At which share of Se replaced by S does the lattice parameter b of Pb2TeSe (Pmmm) reach 6.288 Å, to within 0.003 Å? Calculations with PBEsol in VASP 6.6.1 answer this. No setting other than 0, 33.3, 66.7 and 100 % can be run.

The search begins at 0 %, which gives 6.310 Å. Since the first run sat at the edge of the available settings and its value was too high, the remaining settings all lie on one side. Of these, 66.7 % is tried next and gives 6.265 Å. A straight line through the two latest points meets the target at roughly 33 %. Next is 33.3 %, the nearest available, giving 6.287 Å. This is close enough, and the search ends.